For ScNbFe2Mo2 (Imm2), we searched for the strain along [010] under uniaxial stress at which the volume per atom equals 14.820 Å³ to within 0.006 Å³, using PBEsol as implemented in GPAW. Only the settings -1, -0.5, 0, +0.5 and +1 % are accessible in these calculations.

The search begins at 0 %, with a result of 14.881 Å³. At this point the value is too high. It is known that stretching a crystal usually gives it more volume. Following this, we chose −1 %, which gives 14.819 Å³. This is within the tolerance of the target, and the search ends here.